Screening films that contain lithium for a target electron affinity

Here the candidates are 11 films that contain lithium, and the target is an electron affinity of 4.347 eV within 0.100 eV. We compute it with HSE06@PBE in GPAW for one crystal at a time. Keep in mind that the geometries come from a PBEsol relaxation carried out beforehand.

From earlier calculations we have the following values of band gap for the candidates.

```
candidate	crystal structure	film	band gap (eV)
LiBiTeSe(100)	Pmn2_1	6.7 Å	1.07
NaLiAl2O4(010)	C2/m	7.1 Å	4.77
LiF(110)	rock salt	4.3 Å	7.65
LiSiNO(100)	Pca2_1	7.8 Å	5.01
LiAgTe(110)	half-Heusler	9.2 Å	2.01
Na3Li2Cl5(001)	–	14 Å, Li at the surface	6.26
LiAlF4(110)	P-43m	11.7 Å	8.85
Li6SbAs(10-10)	R-3m	6.5 Å	1.08
NaLiSb2Se4(010)	Cm	8.6 Å	0.75
Li2NbBiO6(11-20)	R-3	7.8 Å	2.55
LiI(001)	rock salt	11.8 Å	5.20
```

Previous results for films that contain lithium indicate that the electron affinity is mostly smaller when the band gap is larger. That helps us choose among the candidates.

The first candidate is LiBiTeSe(100), and its electron affinity comes out as 4.103 eV. The result is below target, so NaLiSb2Se4(010), with a smaller band gap of 0.75 eV, is next. It gives 4.345 eV. This crystal matches the target of 4.347 eV, and the search ends after two runs.